Target: a minimum direct gap of 1.39 eV for ZnTe (wurtzite), within 0.03 eV. Setting: biaxial strain in the (11-20) plane. Method: GLLB-SC in GPAW 26.7.0. We used structures relaxed with HSE06. Calculations are available only at 0, +1, +2 and +3 %.

We start at 0 %. This gives 1.89 eV. The search began at an end of the available settings. That result exceeds the target. The next candidate is +2 %, on the only side left. It yields 1.55 eV. Drawing a straight line through the last two results points to about +2.9 %. At the nearest setting, +3 %, the result is 1.37 eV. At +3 %, the result is 1.37 eV. This is within the tolerance. The search needed three runs.